**A target net spin moment per atom among films that contain iron**

Which of 11 films that contain iron has a net spin moment per atom of 1.80 μB, within 0.05 μB? We compute the net spin moment per atom one candidate at a time with PBEsol in Quantum ESPRESSO.

Below are the densities of states near the Fermi level of the candidates, as found in earlier calculations.

```
candidate        crystal structure                    film  DOS within 0.2 eV of the Fermi level (states/eV per atom)
Fe2RuPb(110)               Heusler                   6.5 Å                                                        1.1
Fe4Co(001)                  I4/mmm                   7.0 Å                                                        1.2
FeCo4(110)                  I4/mmm                   5.2 Å                                                        1.3
Fe2Co2NiPt(010)               Amm2                   7.3 Å                                                        1.0
Mn3FeAs2(100)                    –  7 Å, Fe at the surface                                                        0.8
SrFePdGe2(100)               I-4m2                   8.5 Å                                                        0.7
FeO(101)                  P4_2/mmc                   7.3 Å                                                        0.8
Fe2Co3Ni3(111)                   –  8 Å, Co at the surface                                                        1.0
FeCo2NiB2(110)                Fmm2                   5.4 Å                                                        0.8
MnFeNi2(110)                  Pmmm                   8.1 Å                                                        1.1
MnFe2Ni2(110)                    –  8 Å, Mn at the surface                                                        1.0
```

Following earlier results for films that contain iron, in which a higher density of states near the Fermi level mostly came with a larger net spin moment per atom, the choice is made accordingly.

1. The first candidate is Fe2Co2NiPt(010), with a net spin moment per atom of 1.70 μB.
2. Below the target, hence MnFeNi2(110) next, whose density of states near the Fermi level of 1.1 states/eV per atom is higher. Result: 1.79 μB.

That matches 1.80 μB within tolerance, and this crystal is the one looked for, found after two runs.